Which of 13 crystals that contain aluminium has a band gap of 1.43 eV, within 0.30 eV? Candidates are calculated one at a time with G0W0@PBEsol in VASP. The geometries were taken from earlier relaxations with PBE.

For all candidates the mean atomic mass is known in advance. The values are:

```
candidate,structure,mean atomic mass (u)
LiAlO2,R3m,16
InAlN2,R3m,42
GaAlAs2,R3m,62
AlGa2In3N6,P31m,50
Al4N3F3,C2,21
NaAlO2,R-3m,20
Y2ScAlN4,P2/m,38
ScAl2GaN4,Pm,28
Ga3AlN4,P3m1,37
ScAl2GaO6,R3,26
LaYAl2O6,R32,38
YSc2AlN4,P2/m,33
GaAlP2,P3m1,40
```

Among crystals that contain aluminium, a higher mean atomic mass has mostly gone together with a smaller band gap in earlier results, and the choice was made accordingly.

The first candidate is LiAlO2, with a band gap of 7.88 eV. The value is above the target, and AlGa2In3N6, with a higher mean atomic mass of 50 u, is tried next. It gives 0.96 eV. Because the result is too low, InAlN2 is calculated next, as its mean atomic mass of 42 u is lower. It gives 1.58 eV. The result matches the target of 1.43 eV, so this is the crystal sought. The search took three runs.